### A target elastic constant C33 among crystals of two elements

The task is to find, among 8 crystals of two elements, one whose elastic constant C33 is 232.3 GPa, within 20.0 GPa. Candidates are calculated one after another with LDA in SIESTA.

The candidates and their volume per atom, as found in earlier calculations, are these:

| candidate | structure | volume per atom (Å³) |
|---|---|---|
| NbS2 | R3m | 18.008 |
| NbAs | I4_1md | 17.075 |
| HfO2 | rutile | 12.063 |
| ZrS | WC type | 17.038 |
| Ag3Au2 | R-3m | 16.397 |
| RhW | P4/mmm | 14.240 |
| Bi3Sb5 | R3m | 31.353 |
| CO2 | I-42d | 7.369 |

Earlier results for crystals of two elements show that those with a larger volume per atom mostly have a lower elastic constant C33. We use this to guide the choice. The first candidate is CO2, with an elastic constant C33 of 321.9 GPa. The last value is too high. A larger volume per atom points to HfO2, at 12.063 Å³, which gives 513.4 GPa. With HfO2, the value moved the wrong way despite the guide, which shows that the volume per atom does not decide everything. We carry on. Since the value exceeds the target, the next candidate should have a larger volume per atom. This is NbS2, at 18.008 Å³, which yields 70.4 GPa. Drawing a straight line through the two latest results gives a volume per atom of about 15.835 Å³. We take Ag3Au2, at 16.397 Å³ the closest of those left, and get 239.7 GPa. The value is within the tolerance, so the search ends with this crystal after four runs.